At which share of Zn replaced by Mg does the formation energy of Zn2CdO3 (Cm) reach −1.432 eV/atom, within 0.040 eV/atom? Calculations with MACE-MPA-0 in MACE answer this. The available settings are 0, 25, 50, 75 and 100 %, and no others can be run.

At 75 %, the first value is −2.008 eV/atom. The value is too low. With only one run the direction is unknown, so the next run is at 25 %. It gives −1.608 eV/atom. A straight line through the last two runs reaches the target at about 3 %. The nearest available setting is 0 %, which gives −1.408 eV/atom. That meets the target within the tolerance, so the search finishes with three runs.

The following table gives each run in sequence, from first to last.

```
share replaced (%)	formation energy (eV/atom)
75	-2.008
25	-1.608
0	-1.408
```